# Formation energy across crystals that contain potassium: a screening study

The question is which of 11 crystals that contain potassium has a formation energy of −0.755 eV/atom, within 0.090 eV/atom. The formation energy is calculated for one candidate at a time with WC in SIESTA.

Each candidate's mean atomic mass, known beforehand, appears in the table below.

| candidate | structure | mean atomic mass (u) |
|---|---|---|
| K2Li2TeS | Imma | 42 |
| K2Ta2P3Cl3 | Amm2 | 64 |
| K4ZnSb2 | C222_1 | 66 |
| KNaGa2O4 | P-1 | 33 |
| K3SbBr6 | Fm-3m | 72 |
| KLiCu2Te2 | P-3m1 | 71 |
| KLaO2 | R-3m | 53 |
| KLaSn2O6 | P4/mmm | 51 |
| KNbO3 | cubic perovskite | 36 |
| KScRu2O6 | I-42m | 38 |
| KScO2 | R-3m | 29 |

In earlier results for crystals that contain potassium, the formation energy is mostly higher where the mean atomic mass is higher. This is used to choose the next candidate.

The first candidate is KLiCu2Te2, with a formation energy of −0.532 eV/atom. Too high. Next comes K4ZnSb2, whose mean atomic mass is lower, at 66 u, and its result is −0.438 eV/atom. Against the rule of thumb, K4ZnSb2 takes the result further from the target. The mean atomic mass alone does not decide, and the search goes on. With the result too high, K2Ta2P3Cl3 is chosen for its lower mean atomic mass of 64 u. It yields −0.707 eV/atom. Its value matches the target of −0.755 eV/atom within the tolerance, so the search ends here.